We now seek, among 13 point defects in crystals that contain gallium, a crystal with a defect formation energy of 6.247 eV, allowing 0.300 eV. The defect formation energy is obtained with LDA in Quantum ESPRESSO 7.5 for one candidate after another. The following table gives, for each candidate, the outward shift of the neighbours obtained in earlier calculations.

| candidate | crystal structure | defect | mean outward shift of neighbours (Å) |
|---|---|---|---|
| MgGa2O4 | spinel | Ga-on-Mg antisite, cell of 28 atoms | −0.04 |
| Ga3InGeO8 | Cm | O vacancy (site 2 of 8), cell of 25 atoms | −0.07 |
| GaIn3N4 | P6_3mc | In-on-Ga antisite, cell of 32 atoms | 0.15 |
| GaAl3N4 | P3m1 | Al vacancy (site 2 of 3), cell of 31 atoms | 0.22 |
| Ga2AsP | P-4m2 | P vacancy, cell of 31 atoms | −0.23 |
| Ga3AlN4 | Cmm2 | Al vacancy, +1% biaxial strain in the (110) plane, cell of 31 atoms | 0.24 |
| Al2Ga2PN3 | Pmm2 | N vacancy (site 2 of 3), cell of 31 atoms | −0.05 |
| GaIn2N3 | P3m1 | N vacancy (site 2 of 6), cell of 35 atoms | −0.11 |
| GaN | zinc blende | Ga vacancy, cell of 31 atoms | 0.18 |
| Ga4P3N | Amm2 | Ga-on-P antisite (site 1 of 2), cell of 32 atoms | 0.05 |
| Al2GaInN4 | P-42m | Ga-on-In antisite, cell of 32 atoms | −0.14 |
| AlGaIn2O6 | P-6m2 | O vacancy (next to 3 Al), cell of 29 atoms | 0.03 |
| InGaZnO4 | R3m | O vacancy (next to 1 Ga and 3 In), cell of 27 atoms | −0.02 |

Within point defects in crystals that contain gallium, earlier results show a larger outward shift of the neighbours mostly paired with a higher defect formation energy, and this is what guides the choice here. For the O vacancy in Ga3InGeO8, the first candidate, the calculation gives a defect formation energy of 4.656 eV. Too low. Following the rule of thumb, we choose the O vacancy in InGaZnO4, whose outward shift of the neighbours of −0.02 Å is larger, and find 4.930 eV. A straight line through the last two points meets the target at an outward shift of the neighbours of about 0.22 Å. The nearest candidate left, the Al vacancy in GaAl3N4 with 0.22 Å, gives 9.982 eV. Too high. Following the rule of thumb, we choose the Ga-on-P antisite in Ga4P3N, whose outward shift of the neighbours of 0.05 Å is smaller, and find 2.581 eV. A straight line through the last two results puts the target at an outward shift of the neighbours of about 0.13 Å. Of the remaining candidates, the In-on-Ga antisite in GaIn3N4 comes nearest, at 0.15 Å, and it gives 1.314 eV. Contrary to the rule of thumb, the In-on-Ga antisite in GaIn3N4 lies further from the target. Evidently the outward shift of the neighbours is not the whole story, and we continue. To bring the value up, we move to a larger outward shift of the neighbours and take the Ga vacancy in GaN, at 0.18 Å. The calculation gives 6.402 eV. Its result lies within the tolerance of the target, so this is the crystal sought, found after six runs.